The question addressed is which pressure gives In8Te6SeS (Cmm2) a volume per atom of 29.8 Å³ to within 0.2 Å³. The answer comes from a series of PET-MAD-S 1.6 calculations in UPET 0.3.1. The available settings are 0, 1.5, 3 and 4.5 GPa, and runs at any other setting are not possible.

The search begins at 0 GPa, where the calculation gives 31.8 Å³.

The latest result is too high. The next setting is taken from the side indicated by the fact that pressure lowers the volume per atom, so the search proceeds to 1.5 GPa, where the value is 29.7 Å³.

The value is close enough to the target, and the workflow ends the search at this point.

Interpolation between the runs gives about 1.43 GPa as the setting for exactly 29.8 Å³.